Screening crystals of space group Cm for a given band gap

I looked for a crystal among 11 crystals of space group Cm with a band gap of 2.44 eV, within 0.10 eV, calculating the band gap for one candidate at a time with HSE06 in VASP. Before these calculations, I relaxed all structures with r2SCAN. I used the already known mean atomic masses of the candidates, collected in the following table.

| candidate | mean atomic mass (u) |
|---|---|
| Zn2AlAgSe3S | 67 |
| Ga6Sb3As2P | 80 |
| MgZnCdO3 | 42 |
| Cd6TeSeS4 | 84 |
| B2AsP | 32 |
| Si5Ge6Sn | 58 |
| Zr2Sn2SeS7 | 60 |
| Sc2GaIn3N6 | 49 |
| Y3Sc4N7 | 39 |
| GaInAsN | 68 |
| Al4GaInN6 | 31 |

For crystals of space group Cm, earlier calculations show that the band gap mostly falls as the mean atomic mass rises: a higher mean atomic mass usually comes with a smaller band gap. This guided my choice.

The first candidate is Cd6TeSeS4, whose band gap comes out as 0.00 eV. To raise the result, I turned to Sc2GaIn3N6, which has a lower mean atomic mass of 49 u. Its result is 2.28 eV. A linear estimate from the last two points gives a mean atomic mass of about 47 u, so I chose MgZnCdO3, whose mean atomic mass of 42 u is the nearest among the remaining candidates. This gives 2.54 eV. With this result, the crystal meets the target value 2.44 eV, and no further candidates were needed.